For PbSe (rock salt), the share of Se replaced by Te giving a bulk modulus of 45.0 GPa, within 0.4 GPa, was sought. The runs used PBEsol in Quantum ESPRESSO 7.5. Runs were available for 0, 25, 50, 75 and 100 %, and only for these.

Starting at 25 %, the calculation returned 51.5 GPa. The value was above the target. With one run only the direction was unknown, so 50 % was tried next, giving 49.6 GPa. A further step in the same direction, to 75 %, gave 47.3 GPa. The straight line through the last two points crossed the target at about 100 %. At 100 %, the nearest setting, the result was 45.3 GPa. The search ended here, since the result was within the tolerance.